Target: an effective electron mass of 0.164 mₑ, within 0.020 mₑ, among 14 crystals of space group Pm. Method: r2SCAN in VASP 6.6.1, one candidate per run. All calculations start from structures that were relaxed earlier with PBEsol. The table below summarises the band gap for each candidate, taken from earlier calculations.

| candidate | band gap (eV) |
|---|---|
| Ge2SnN4 | 1.5 |
| CdGeH2O4 | 2.0 |
| Si3Pb3N8 | 0.5 |
| ScGa2BN4 | 2.8 |
| Ag2SeC2SN2 | 2.3 |
| Ga2InBN4 | 1.7 |
| Cu2SeC2SN2 | 2.2 |
| La2LuScO6 | 3.8 |
| Ga3AlN4 | 2.9 |
| Al2GaInO6 | 3.2 |
| Sc2In3B3N8 | 1.2 |
| Mg2ZnCdSO3 | 1.2 |
| GaIn2BN4 | 1.1 |
| Cd4Te2SeS | 0.6 |

Among crystals of space group Pm, a larger band gap has mostly gone together with a larger effective electron mass in earlier results. The search uses this as a guide.

The first run is for ScGa2BN4 and gives 0.284 mₑ. The value is too high. We move to a smaller band gap and take Ag2SeC2SN2 (2.3 eV), which gives 0.520 mₑ. Ag2SeC2SN2 takes the value further from the target, not closer, which shows that the band gap is only part of the picture. The search carries on. Because the last result exceeds the target, Ge2SnN4 is taken next for its smaller band gap of 1.5 eV. Its result is 0.203 mₑ. Since the value is too high, the next crystal should have a smaller band gap. The choice is Sc2In3B3N8, at 1.2 eV, and it yields 0.268 mₑ. The rule of thumb fails for Sc2In3B3N8, whose result moved away from the target. The band gap is not all that counts, and further candidates are tried. Because the last result exceeds the target, GaIn2BN4 is taken next for its smaller band gap of 1.1 eV. Its result is 0.167 mₑ. The deviation is within the tolerance. The crystal sought has therefore been found after five runs.